Which of the silicon-doped crystals has the wanted substitution energy

Which of 14 silicon-doped crystals has a substitution energy of 1.43 eV, within 0.20 eV? The substitution energy is calculated with MACE-MPA-0 in MACE, one candidate at a time. Each candidate's change in volume per atom, known from earlier calculations, is given in the following table.

| candidate | crystal structure | defect | change in volume (%) |
|---|---|---|---|
| YSc2N3 | Immm | Si-doped, cell of 30 atoms | 3.7 |
| AlGaAg2O4 | P-3m1 | Si-doped, cell of 32 atoms | -1.8 |
| Al2InAsP2 | P3m1 | Si-doped, cell of 54 atoms | 0.0 |
| GaAl3As4 | Cm | Si-doped, cell of 32 atoms | -1.3 |
| MgAlInSe4 | I-4 | Si-doped, cell of 56 atoms | -0.6 |
| AlIn4Sb5 | Cm | Si-doped, cell of 30 atoms | -1.5 |
| GaB5As6 | Cm | Si-doped, cell of 36 atoms | -0.5 |
| ScN | rock salt | Si-doped, cell of 32 atoms | 4.0 |
| Al5Ga3P8 | P3m1 | Si-doped, cell of 32 atoms | 1.0 |
| AlGa4Sb5 | Cm | Si-doped, cell of 30 atoms | -2.0 |
| Al2Cu | CdI2 type | Si-doped, cell of 27 atoms | -0.7 |
| Al5GaAs2N4 | P3m1 | Si-doped, cell of 48 atoms | 3.3 |
| TiTaAl12Mo2 | I4/mmm | Si-doped, cell of 32 atoms | -0.1 |
| Hf2SN2 | P6_3/mmc | Si-doped, cell of 30 atoms | 2.5 |

Guiding the choice here is a trend from earlier results for silicon-doped crystals, in which a larger change in volume per atom mostly comes with a higher substitution energy. The first candidate is Si-doped AlIn4Sb5, with a substitution energy of 1.02 eV. Si-doped GaAl3As4 follows, as its change in volume per atom of -1.3 % is larger and the last result was too low. The result is 0.72 eV. Contrary to the rule of thumb, the value for Si-doped GaAl3As4 is further from the target, so more than change in volume per atom matters. The search proceeds. Since the result is too low, Si-doped Al2Cu is chosen for its larger change in volume per atom (-0.7 %). It gives 0.38 eV. The result for Si-doped Al2Cu moved away from the target, against the rule of thumb, so change in volume per atom is not all that counts. The search goes on. Si-doped Al2InAsP2 follows, as its change in volume per atom of 0.0 % is larger and the last result was too low. The result is 1.41 eV. With the target of 1.43 eV met within the tolerance, this crystal is the one that was looked for.